For K2S (antifluorite), we look for the pressure that gives a minimum direct gap of 4.37 eV, to within 0.05 eV. Each run is a G0W0@PBE calculation in ABINIT. We did not relax the structures with the same method: that step had already been done with PBEsol. The choice is restricted to 0, 2, 4, 6 and 8 GPa, since these are the only settings at which a run can be made.

The search opens with a run at 6 GPa, which gives 5.16 eV. Too high, then. One point says nothing about direction, so we add a run at 8 GPa and obtain 5.34 eV. That step moved us away from the target. We therefore try 4 GPa, on the other side, and obtain 4.96 eV. Drawing a straight line through the last two results, we expect the target at roughly -2.2 GPa. We run at 0 GPa, the closest available setting, and obtain 4.39 eV. This is within the tolerance, and the search ends here after four runs.

For reference, every run from the steps above is collected in the following table, in the order in which it was made.

```
pressure (GPa)  minimum direct gap (eV)
6                                  5.16
8                                  5.34
4                                  4.96
0                                  4.39
```